Target: a maximum zone-centre phonon frequency without LO shift of 335.98 cm⁻¹ ± 30.00 cm⁻¹. Candidates: 9 crystals that contain cerium. Method: PBE, VASP, one candidate per run. Below is the known mean atomic mass of every candidate.

| candidate | structure | mean atomic mass (u) |
|---|---|---|
| Ce2TeS2 | P-3m1 | 94.39 |
| CeCdNi4 | F-43m | 81.22 |
| CeCuSnH | P-3m1 | 80.85 |
| CeCuSiH | P-3m1 | 58.19 |
| Ce2ZrO6 | P-3m1 | 51.94 |
| CeO2 | I4_1/amd | 57.37 |
| CeClO | P4/nmm | 63.86 |
| SrCeO3 | P3m1 | 55.15 |
| BaCeO2F2 | R3m | 57.91 |

Among crystals that contain cerium, earlier calculations indicate that a higher mean atomic mass usually goes with a lower maximum zone-centre phonon frequency without LO shift, and the search is guided accordingly. The calculation of CeCuSnH, as first candidate, yields 1190.56 cm⁻¹. The result exceeds the target. The next candidate therefore has a higher mean atomic mass: Ce2TeS2 (94.39 u), which gives 250.34 cm⁻¹. Since the value lies below the target, CeCdNi4 is chosen for its lower mean atomic mass of 81.22 u. Its result is 282.96 cm⁻¹. After three runs, the search was stopped. The selection rule, applied to the data collected, places the required mean atomic mass between 80.85 u and 81.22 u. No untried candidate lies within these bounds. Nearest result: CeCdNi4, with 282.96 cm⁻¹.